The mean nearest-neighbour distance of In4PIO4 (C2/m) as a function of strain along [100] under uniaxial stress

At which strain along [100] under uniaxial stress does In4PIO4 (C2/m) have a mean nearest-neighbour distance of 2.267 Å, within 0.001 Å? Calculations with r2SCAN in the unnamed code provide the answer. Runs exist for 0, +1, +2 and +3 % and for no other settings, so the question has to be answered on this grid.

We start at 0 % and obtain 2.258 Å.

As stretching a crystal usually moves its atoms apart, and the present value is too low, the search moves towards +2 %. With this setting we obtain 2.267 Å.

This is within the tolerance of the target, so the search ends here.